Which of the films that contain bromine has the desired ionisation energy?

Which of the 9 films that contain bromine has an ionisation energy within 0.090 eV of 6.139 eV? I calculated the candidates in turn with revTPSS, using VASP. Before these calculations, the structures were relaxed with a different method, PBEsol.

From earlier calculations, the band gap is already available for all candidates:

| candidate | crystal structure | film | band gap (eV) |
|---|---|---|---|
| Cs3H3Br2F4(100) | – | 9 Å, Br at the surface | 4.52 |
| Rb2Ag5Br7(110) | – | 14 Å, Rb at the surface | 1.00 |
| AgBr(110) | – | 14 Å, Ag at the surface | 0.85 |
| Na2Ag5Br7(110) | – | 14 Å, Na at the surface | 1.45 |
| CaBr2(001) | Pnnm | 10.8 Å | 4.80 |
| Cs2TiBr2Cl4(110) | Imm2 | 18.0 Å | 1.87 |
| CsPbBr3(010) | Pnma | 6.8 Å | 3.68 |
| Mg2BrCl3(11-20) | P-6m2 | 10.8 Å | 3.44 |
| PbBr2(100) | rutile | 17.6 Å | 2.76 |

Earlier results for films that contain bromine show that those with a larger band gap mostly also have a higher ionisation energy, and this is used to guide the choice of candidates.

The calculation for Na2Ag5Br7(110), the first candidate, gives 4.455 eV. Since the result is below the target, I chose a crystal with a larger band gap, namely PbBr2(100) (2.76 eV), which gave 6.617 eV. Since the result is above the target, I chose a crystal with a smaller band gap, namely Cs2TiBr2Cl4(110) (1.87 eV), which gave 6.165 eV. This is the crystal in question, and the search ends after three runs.